On the share of Si replaced by Ga required for a chosen lattice parameter c in HfSi2 (Cmcm)

The aim is to find the share of Si replaced by Ga that brings the lattice parameter c of HfSi2 (Cmcm) to 3.6459 Å with a tolerance of 0.0005 Å. Calculations are carried out at the r2SCAN level in the unnamed plane-wave code. The search is restricted to the discrete settings 0, 2.78, 5 and 12.5 %.

The search begins at 0 %, where the value is 3.6418 Å. Because the first run, performed at the limiting setting, fell short of the target, the search is confined to one side, and 2.78 % is evaluated next, yielding 3.6460 Å. This value meets the target within the tolerance, and no further calculations are required. Interpolation between runs places the exact target of 3.6459 Å at approximately 2.71 %.